Question: which of 9 crystals of space group P-3m1 has a maximum zone-centre phonon frequency without LO shift of 396 cm⁻¹, within 20 cm⁻¹? The maximum zone-centre phonon frequency without LO shift is calculated with LDA in CP2K, one candidate at a time.

The table below gives the mean nearest-neighbour distance of every candidate. These values come from earlier calculations.

```
candidate  mean nearest-neighbour distance (Å)
MnZnTe2                                 2.8197
Sc2InN3                                 2.2300
CaCd2As2                                2.7382
Bi2SbTe2S                               3.0281
Si5Sn                                   2.3708
Sc2BN3                                  2.0493
Sc2AlN3                                 2.1347
TiS2                                    2.3817
Sc2GaN3                                 2.1678
```

For crystals of space group P-3m1, earlier results indicate that the maximum zone-centre phonon frequency without LO shift is mostly lower where the mean nearest-neighbour distance is larger. The search uses this to decide which candidate to try.

First candidate: CaCd2As2, with 193 cm⁻¹. This is too low. The next candidate is Si5Sn, whose mean nearest-neighbour distance is smaller, at 2.3708 Å. It gives 493 cm⁻¹. A straight line through the last two points meets the target near a mean nearest-neighbour distance of 2.4896 Å. Among those left, TiS2 is nearest with 2.3817 Å. Its result is 393 cm⁻¹. That matches 396 cm⁻¹. Search done after three runs.